# Progress on screening crystals that contain sulfur by density

This search goes through 13 crystals that contain sulfur looking for a density of 15.4 g/cm³, within 0.1 g/cm³. We run PBE in VASP on one candidate at a time. Each candidate's mean atomic mass is known in advance, and the list is below.

```
candidate            mean atomic mass (u)
Ba2TaBiS6 (R-3)                     85.70
Zn4Te2SeS (R3m)                     78.47
Sn3SeS2 (Immm)                      83.20
Cd3HgSe2S2 (Cm)                     94.99
W4SN (I-4m2)                       130.24
LiZrCuS3 (Cmcm)                     42.98
Tl3SbS4 (I-43m)                    107.89
Mg3Zn3Hg2Se4S4 (P1)                 69.65
Sr2TiIrS6 (I4/m)                    60.77
La4S5O (Cm)                         73.19
MnCdS2 (C2/m)                       57.87
InS (rock salt)                     73.44
TiAg2WS6 (R3)                       63.98
```

Among crystals that contain sulfur, a higher mean atomic mass has mostly gone with a higher density in earlier results, so that is our guide here.

Starting with Ba2TaBiS6, we get a density of 5.3 g/cm³. To bring the value up to the target, we chose a crystal with a higher mean atomic mass, namely Tl3SbS4 at 107.89 u. The result is 5.8 g/cm³. The value is too low, so we went for W4SN, which has a higher mean atomic mass of 130.24 u. It gives 15.4 g/cm³. That matches the target of 15.4 g/cm³, so this crystal is our answer and the search is done.